At which strain along [0001] under uniaxial stress does the mean nearest-neighbour distance of Zr4Al3C6 (P6_3/mmc) come to 2.1676 Å, within 0.0008 Å? Calculations with PBEsol in Quantum ESPRESSO 7.5 are used to answer this. Calculations are available only at the following settings: -3, -1.5, 0, +1.5 and +3 %.

The search begins at +3 %, which gives 2.1694 Å. As the result to date is too high, and because stretching a crystal usually moves its atoms apart, the search moves to +1.5 %. This gives 2.1674 Å. That is close enough to 2.1676 Å, and no further runs are made. In total two runs were needed. By interpolation, the value would be exactly 2.1676 Å at about +1.65 %.